At which biaxial strain in the (0001) plane does the mean nearest-neighbour distance of Zr3HfC3N (R3m) reach 2.3043 Å, within 0.0010 Å? I ran PET-OMAD-S calculations in UPET to find out. The settings we could run are 0, +0.8, +1.6 and +2.4 %. Nothing in between was computed.

Starting at 0 % gives 2.2960 Å. Stretching a crystal usually moves its atoms apart. Given that the value is too low, +0.8 % is the sensible next setting, and it gives 2.3039 Å. Close enough to the target of 2.3043 Å. Done after two runs.